## Finding the share of Pb replaced by Sn that gives LaPb3 (Cu3Au type) a target longitudinal speed of sound

The aim is to find the share of Pb replaced by Sn at which LaPb3 (Cu3Au type) has a longitudinal speed of sound of 2.64 km/s (tolerance 0.04 km/s). Calculations were run with rev-vdW-DF2 in CP2K 2026.2. The available settings are limited to 0, 33.3, 66.7 and 100 %.

The first run, at 66.7 %, gives 3.11 km/s. Too high so far. To establish the direction, a second point is taken at 33.3 %, which yields 2.86 km/s. From a linear estimate the target should lie at roughly 4 %. The run is made at 0 %, the closest available setting, and returns 2.66 km/s. As this is close enough to the target of 2.64 km/s, no further runs were needed.